# Minimum direct gap of AlGa2As2P (Imm2) as a function of biaxial strain in the (001) plane

We want the biaxial strain in the (001) plane at which AlGa2As2P (Imm2) has a minimum direct gap of 1.740 eV, to within 0.008 eV. The runs below use HSE06@PBE in GPAW. Before these calculations, all structures had been relaxed with PBE. Keep in mind that the calculations are available at -1, -0.5, 0, +0.5 and +1 % and at no other settings.

At 0 %, the result is 1.835 eV.

Since the value is too high and one run says nothing about direction, we add a run at +1 %, which yields 1.738 eV.

This falls inside the tolerance, so no further runs are needed. In total the search took two runs.

Exactly 1.740 eV corresponds, by interpolation between the runs, to about +0.979 %.